# Mean nearest-neighbour distance of Si2Ge3Sn (I-4m2) as a function of biaxial strain in the (001) plane, and where it meets the target

Using PBE in VASP, I looked for the biaxial strain in the (001) plane that brings the mean nearest-neighbour distance of Si2Ge3Sn (I-4m2) to 2.445 Å, to within 0.003 Å. Keep in mind that we can run it at -3, -1.5, 0, +1.5 and +3 %, and at no other setting.

The first run was at 0 %, with a result of 2.481 Å. Up to now the value is too high. It is known that stretching a crystal usually moves its atoms apart. Following that, the search moves on to -1.5 %, where the result is 2.464 Å. Drawing a straight line through the last two results puts the target at roughly -3.2 %. The closest setting I could use was -3 %, and it gave 2.447 Å. This result is close enough to 2.445 Å, so no further runs are needed. The search took three runs in total.